### Adjusting share of Sc replaced by Al to reach a chosen volume per atom in Y2Sc3InN6 (C2/m)

This search looks for the share of Sc replaced by Al at which Y2Sc3InN6 (C2/m) reaches a volume per atom of 12.293 Å³, within 0.080 Å³. I ran the calculations with r2SCAN in VASP. The available settings are limited to 0, 33.3, 66.7 and 100 %, and I have no runs at any other value.

At 100 %, the first result was 11.072 Å³.

I started at the end of the available range and got a value that was too low. That leaves only the settings on one side, and I continued with 33.3 %, which gave 12.281 Å³.

The result lies within the tolerance of the target, so no further runs are needed.